**A survey of crystals of space group P4/mmm that contain nickel in pursuit of a target maximum zone-centre phonon frequency without LO shift**

One at a time, 8 crystals of space group P4/mmm that contain nickel are examined with PET-OMAD-S in UPET 0.3.1 to find a crystal whose maximum zone-centre phonon frequency without LO shift comes to 219.76 cm⁻¹, within 6.00 cm⁻¹.

For each candidate, the mean atomic mass is available in advance, as shown here.

| candidate | mean atomic mass (u) |
|---|---|
| K2NiCl4 | 40 |
| ZnNi | 62 |
| Co2NiSi3 | 43 |
| NiRu | 80 |
| TaNbNi2 | 98 |
| Al3NiCu2 | 44 |
| NiCu2Hg | 97 |
| Al2NiRh | 54 |

In crystals of space group P4/mmm that contain nickel, as earlier calculations show, a higher mean atomic mass mostly coincides with a lower maximum zone-centre phonon frequency without LO shift. The search takes this tendency as its guide. Calculated first, Al2NiRh has a maximum zone-centre phonon frequency without LO shift of 387.91 cm⁻¹. The last result lies above the target, which points to a crystal with a higher mean atomic mass. TaNbNi2, at 98 u, produces 222.49 cm⁻¹. With this value close to 219.76 cm⁻¹, the search has found its crystal after two runs.